For Ta (bcc), find the pressure at which the volume per atom comes to 17.0 Å³ within 0.1 Å³. Each run is a calculation with PBEsol in the unnamed plane-wave code. The setting must be one of -2, -1, 0, 0.9, 2.1, 9, 15, 22.5 and 30 GPa, as no other runs are possible.

To begin, 2.1 GPa is tried, giving 17.5 Å³. So far the result is too high, and pressure lowers the volume per atom. This points to 30 GPa as the next setting. It gives 15.7 Å³.

From the last two runs, a linear estimate gives about 9.85 GPa. Of the settings available, 9 GPa is nearest: 17.0 Å³. That result is close enough to the target of 17.0 Å³, and the search stops after three runs.

The table below collects every run from the steps above, in the order they were carried out.

| pressure (GPa) | volume per atom (Å³) |
|---|---|
| 2.1 | 17.5 |
| 30 | 15.7 |
| 9 | 17.0 |